The aim is to find the biaxial strain in the (0001) plane at which the band gap of MoSe2 (P6_3/mmc) equals 0.691 eV to within 0.005 eV. Calculations were performed with PBE+D3(BJ) in GPAW 26.7.0. The computed settings are restricted to -2, -1, 0, +1 and +2 %.

The first run, at 0 %, gives 0.716 eV. The value is too high. To determine the direction of change, a second run at +1 % was made, which gives 0.693 eV. This is within the tolerance, and the search ends after two runs.